# Finding the strain along [110] under uniaxial stress that gives TiAl (P4/nmm) a wanted volume per atom

We want to find the strain along [110] under uniaxial stress at which TiAl (P4/nmm) attains a volume per atom of 16.337 Å³, to within 0.004 Å³. This is done with a series of calculations using r2SCAN in the unnamed plane-wave code. For this question we are restricted to runs at 0, +1, +2 and +3 %.

The first run, at +3 %, gives 16.373 Å³. The result up to this point is too high. It is known that stretching a crystal usually gives it more volume, so the setting has to be shifted accordingly, and with +2 % the calculation gives 16.351 Å³. If the last two results are joined by a straight line, the target falls at about +1.4 %. The closest setting on offer is +1 %, which gives 16.329 Å³. In the end, no setting qualifies. The target of 16.337 Å³ falls between the results for the adjacent settings +1 % and +2 %, and both lie outside the tolerance. The closest result belongs to +1 %, namely 16.329 Å³, and linear interpolation between the two indicates that the target would be met at about +1.4 %.